The target is a density of 4.826 g/cm³ for In5AsP4 (I-4m2), within 0.007 g/cm³. The setting to vary is the biaxial strain in the (001) plane. Each run uses r2SCAN in VASP 6.6.1. The available settings are -1.5, -0.75, 0, +0.75 and +1.5 %. No others can be used.

First run: at 0 %, the value is 4.887 g/cm³.

The value so far is too high. We know that stretching a crystal usually lowers its density. The next setting is therefore +0.75 %. It gives 4.854 g/cm³.

A straight line through the last two runs reaches the target at about +1.39 %. The nearest available setting is +1.5 %. It gives 4.824 g/cm³.

The target of 4.826 g/cm³ is met within the tolerance. The search stops here.

The runs are summarized in the following table. They appear in the order in which they were carried out.

| strain (%) | density (g/cm³) |
|---|---|
| 0 | 4.887 |
| 0.75 | 4.854 |
| 1.5 | 4.824 |